We want to know at what biaxial strain in the (10-10) plane the density of FeAg (R-3m) comes to 8.953 g/cm³, give or take 0.020 g/cm³. To find out, we run MACE-MPA-0 in MACE 0.3.16. Runs can only be done at the following settings: -0.8, 0, +0.8 and +1.6 %.

At 0 %, our first calculation gives 8.993 g/cm³.

It helps to remember that stretching a crystal usually lowers its density. Our value is too high, so +0.8 % is the next setting on the right side, and it gives 8.916 g/cm³.

Here the search runs out of settings. 8.953 g/cm³ lies between what 0 % and +0.8 % give, but both results are outside the tolerance. The nearer one comes from +0.8 %, with 8.916 g/cm³. A straight line between the two results suggests about +0.42 % as the setting that would reach the target.